# Finding the pressure that gives ZrNbPb2O6 (P4/mmm) a chosen mean nearest-neighbour distance

Calculations with LDA, run in SIESTA, can tell us at which pressure the mean nearest-neighbour distance of ZrNbPb2O6 (P4/mmm) comes to 2.181 Å, within a tolerance of 0.002 Å. It helps to keep in mind that the calculations cover just 0, 4, 8 and 12 GPa, and nothing beyond these settings.

At 12 GPa, the starting point, the result is 2.143 Å. With the current result too low, physics offers a clear hint: pressure usually brings the atoms closer together. Following that hint, the search moves to 8 GPa, which gives 2.154 Å.

Following a straight line through the latest two runs leads to roughly -1.8 GPa. At 0 GPa, the closest setting, the value is 2.180 Å. This result is within the tolerance, which brings the search to an end.

The following table gathers the runs from the account above, from first to last.

| pressure (GPa) | mean nearest-neighbour distance (Å) |
|---|---|
| 12 | 2.143 |
| 8 | 2.154 |
| 0 | 2.180 |